This study addressed the biaxial strain in the (10-10) plane required for a band gap of 1.98 eV in ZnS (P6_3mc), within 0.01 eV. The band gap was calculated with PBEsol using GPAW. Only the settings -1, -0.5, 0, +0.5 and +1 % were available for the calculations.

The first run, at 0 %, gave 2.09 eV.

The value so far was too high, so a second calculation was performed at +1 % to determine the direction. This gave 1.98 eV.

This value fell within the tolerance, so the search was concluded after two runs.